**Searching among crystals of space group P2_1 for a crystal with a prescribed maximum zone-centre phonon frequency without LO shift**

In this protocol the maximum zone-centre phonon frequency without LO shift of 8 crystals of space group P2_1 is calculated one crystal after the other with r2SCAN in the unnamed code until one of them reaches 747.6 cm⁻¹ within 30.0 cm⁻¹.

For each candidate, the mean nearest-neighbour distance is already known from previous calculations, as the table shows.

| candidate | mean nearest-neighbour distance (Å) |
|---|---|
| Co2SiGe | 2.32 |
| HfSiN2O | 1.74 |
| Ru2SiGe | 2.41 |
| CsPH2O4 | 1.46 |
| ZrSiN2O | 1.74 |
| NiRuSi2 | 2.36 |
| YNbO4 | 2.01 |
| SiGeO4 | 1.66 |

The choice of candidate follows a trend seen in earlier results for crystals of space group P2_1: where the mean nearest-neighbour distance is larger, the maximum zone-centre phonon frequency without LO shift is mostly lower.

We begin with Ru2SiGe, and the calculation gives 426.4 cm⁻¹.

This is too low, so the next candidate should have a smaller mean nearest-neighbour distance. We choose Co2SiGe, whose mean nearest-neighbour distance is 2.32 Å, and obtain 424.1 cm⁻¹.

The result for Co2SiGe moved away from the target, contrary to the rule of thumb, so the mean nearest-neighbour distance is evidently not the only factor. The search continues nonetheless. Since the result lies below the target, we turn to a crystal with a smaller mean nearest-neighbour distance, namely YNbO4 at 2.01 Å. It gives 768.3 cm⁻¹.

Since the value falls inside the tolerance, the search ends here with this crystal as the one sought.